### Finding a set change in volume per atom among point defects in crystals that contain nitrogen

Question: which of 8 point defects in crystals that contain nitrogen has a change in volume per atom of −4.6 %, within 0.1 %? The change in volume per atom is calculated with MACE-MPA-0 in MACE 0.3.16, one candidate at a time.

Distance to the site's neighbours for each candidate, from earlier calculations:

| candidate | crystal structure | defect | mean distance to neighbours (Å) |
|---|---|---|---|
| Zr4Ta3VC4N4 | P3m1 | Bi-doped, cell of 32 atoms | 2.466 |
| Ge2SiN4 | I-42d | B-doped, cell of 28 atoms | 1.609 |
| ZrHf4N5 | R-3m | C-doped, cell of 30 atoms | 2.247 |
| Zr2HfNbN4 | P-6m2 | B-doped, cell of 32 atoms | 2.292 |
| Ga2InN3 | P3m1 | Mg-doped, cell of 24 atoms | 2.060 |
| TaNbCN | R3m | Ti-doped, cell of 28 atoms | 2.211 |
| Hf4Nb2CN5 | P-3m1 | 5% O | 2.323 |
| YSc3Al2N6 | Cm | 8.33% C | 2.284 |

The choice follows a trend seen in earlier results for point defects in crystals that contain nitrogen. There, a larger distance to the site's neighbours mostly means a larger change in volume per atom.

Hf4Nb2CN5 with 5% O is calculated first. It gives 0.1 %. The result is above the target. B-doped Ge2SiN4 has a smaller distance to the site's neighbours (1.609 Å) and is tried next. It gives −4.7 %. That matches −4.6 %. Search done after two runs.